Finding the biaxial strain in the (0001) plane that gives Co (hcp) a chosen density

We want to find the biaxial strain in the (0001) plane at which Co (hcp) has a density of 9.197 g/cm³, give or take 0.020 g/cm³. To do so, we run calculations with PET-OMat-S in UPET 0.3.1. The calculations can only be carried out at a fixed set of settings, namely -1.6, -0.8, 0, +0.8 and +1.6 %.

At 0 %, the starting point, the result is 9.071 g/cm³. It is known that stretching a crystal usually lowers its density. Because the result obtained so far is too low, the next run uses -1.6 %, and it yields 9.352 g/cm³.

Drawing a straight line through the two most recent results points to about -0.72 %. We take the closest setting, -0.8 %, and get 9.188 g/cm³. The value now falls within the accepted range around the target, so the search is complete after three runs.

Here are the same runs again, set out in a table in the sequence in which they were done.

```
strain (%)  density (g/cm³)
0                     9.071
-1.6                  9.352
-0.8                  9.188
```